Using LDA in VASP, we vary the biaxial strain in the (010) plane for EuZnSiSe4 (Ama2) until its strain normal to the plane comes to -0.530 %, within 0.050 %. Only the settings -1, -0.5, +0.5 and +1 % are available for runs.

The search begins with a run at +0.5 %, which gives -0.253 %. The value so far is too high. Since a crystal that is stretched in a plane usually gets thinner across it, the next run uses +1 %, which gives -0.516 %. At +1 %, the result of -0.516 % meets the target of -0.530 %, after two runs.